Finding which of the crystals that contain strontium reach a wanted formation energy

A formation energy of -1.444 eV/atom, within 0.100 eV/atom, is the target. The 14 candidates are crystals that contain strontium, and each is calculated individually with PBE in VASP 6.6.1. The candidates and their known mean atomic masses are listed below.

```
candidate              mean atomic mass (u)
BaSrZr2O6 (Fm-3m)                        50
SrPdPt (P-4m2)                          130
Sr2BiH (P4/mmm)                          96
BaSr2PbO (P4/mmm)                       107
Sr2PdO3 (Immm)                           55
Sr2HfTaO6 (P4/mmm)                       63
Sr2ZrVS6 (P-3m1)                         51
BaSr2MgGe2O8 (P-3m1)                     44
Sr4ZrTi3O12 (Im-3m)                      39
BaSrTiSnO6 (P4_2/mmc)                    49
SrIr2 (cubic Laves)                     157
Sr2AgAuBi2 (P-6m2)                      150
SrSnO3 (Cmcm)                            51
Sr3FeWO7 (I4mm)                          51
```

For crystals that contain strontium, earlier results link mean atomic mass and formation energy. Those with a higher mean atomic mass mostly have a higher formation energy. This relation guides the choice.

The first candidate, Sr4ZrTi3O12, gives -3.179 eV/atom. Being below the target, this calls for a candidate with a higher mean atomic mass. BaSr2PbO, at 107 u, gives -1.401 eV/atom. With this result, the target of -1.444 eV/atom is met within the tolerance. The crystal sought has thus been found.